For Hf2TiNbN4 (Cmmm), the biaxial strain in the (001) plane is sought at which the mean nearest-neighbour distance equals 2.1828 Å to within 0.0009 Å. The runs were made in VASP with PBEsol. For this question, results can be obtained at -0.5, 0, +0.5 and +1 % only.

A first run was made at 0 %, giving 2.1778 Å. With the value so far being too low, the search is moved towards +0.5 %, because stretching a crystal usually moves its atoms apart. This run gives 2.1828 Å. The result lies within the tolerance of the target, and no further runs are made. In total, two runs were required.